Task: tune the share of Cd replaced by Zn until CdTe (zinc blende) has a maximum zone-centre vibration frequency of 182.2 cm⁻¹, within 2.0 cm⁻¹. All runs are PBEsol in GPAW. The available settings are limited to 0, 25, 50, 75 and 100 %, and the answer must be sought among these.

First run at 25 %: 168.0 cm⁻¹. Too low so far. To see which direction helps, a second run at 75 %: 178.5 cm⁻¹. A straight line through the last two runs hits the target at about 93 %. The nearest available setting is 100 %, which gives 183.1 cm⁻¹. 100 % does it, with 183.1 cm⁻¹. That is three runs in total.